Using PW91 in SIESTA, we looked for the biaxial strain in the (001) plane at which the effective hole mass of BaZnSeO (Pm) comes to 0.748 mₑ, allowing a deviation of 0.007 mₑ. All structures were relaxed with PBE before these calculations. Calculations are available only at -3, -1.5, 0, +1.5 and +3 %, so the answer is limited to these settings.

A first calculation at 0 % yields 0.668 mₑ. This is too low, and since one run does not show which way to go, we made a second run at -3 %, which gives 0.607 mₑ.

A straight line through the last two runs reaches the target at about +3.9 %. The nearest available setting is +3 %, which gives 0.747 mₑ. With this the target of 0.748 mₑ is met within the tolerance, and the search is complete.